**Which biaxial strain in the (010) plane brings ZnCd2Te3 (Cmc2_1) to the wanted volume per atom**

You wanted to know at which biaxial strain in the (010) plane ZnCd2Te3 (Cmc2_1) has a volume per atom of 31.329 Å³, to within 0.060 Å³. I ran bond-order in LAMMPS 22 Jul 2025 at several settings to find out. Keep in mind that the calculations can only be done at -1, 0, +1 and +2 %.

The run at 0 % came first, with 31.686 Å³.

With the current value too high, and given that stretching a crystal usually gives it more volume, the sensible next step was -1 %. It produced 31.320 Å³.

With that, the target of 31.329 Å³ is met within the tolerance, and the search is done.